## Matching a prescribed elastic constant C12 within a set of crystals of four elements

One at a time, 11 crystals of four elements are calculated with PBEsol in VASP until one gives an elastic constant C12 of 31.27 GPa within 2.00 GPa. The table below lists the formation energy of each candidate, known from earlier calculations.

| candidate | formation energy (eV/atom) |
|---|---|
| Ga4SbAs2P (P3m1) | −0.235 |
| GaB2PN2 (I-4m2) | −0.396 |
| Li2InPTe (P4/mmm) | −0.483 |
| CuSeCN (P6_3mc) | 0.286 |
| CaAg2GeO4 (I-42m) | −1.430 |
| AlGaBiSb (P3m1) | 0.009 |
| Ba2RuSnO6 (Fm-3m) | −2.030 |
| Zn2BeSeS2 (P3m1) | −0.772 |
| GaAgHg2S4 (I-42m) | −0.345 |
| Y2Sc5InN8 (P4/mmm) | −1.688 |
| ZnCu2SiSe4 (I-42m) | −0.384 |

Among crystals of four elements, a higher formation energy has mostly gone with a lower elastic constant C12 in earlier results. The choice of candidates follows this trend.

The first candidate, ZnCu2SiSe4, gives an elastic constant C12 of 60.58 GPa. Next is CuSeCN, whose formation energy of 0.286 eV/atom is higher. Its result is 32.00 GPa. Since this agrees with the target of 31.27 GPa, the search ends with this crystal.